### The Young's modulus of crystals of space group P6_3/mmc that contain tin and the choice of a crystal

A Young's modulus of 56.4 GPa, within 4.0 GPa, is sought among 8 crystals of space group P6_3/mmc that contain tin, calculating the candidates one by one with PBEsol in VASP 6.6.1. Earlier calculations give the mean nearest-neighbour distance of each candidate, as listed in the table below.

```
candidate,mean nearest-neighbour distance (Å)
Li2MgSn,2.80
SrAlSn,2.93
LiAuSn,2.80
SrInSn,3.05
Ti2Sn,2.73
V2SnC,2.24
SiSn,2.47
Ni2Sn,2.50
```

In crystals of space group P6_3/mmc that contain tin, as earlier results show, the Young's modulus mostly falls as the mean nearest-neighbour distance rises, being lower where the mean nearest-neighbour distance is larger, and the choice follows this. For Ti2Sn, the first candidate, the Young's modulus comes out as 165.5 GPa. Too high. Moving to a larger mean nearest-neighbour distance, the next candidate is SrInSn (3.05 Å), which gives 57.1 GPa. With this value inside the tolerance, the search is complete after two runs.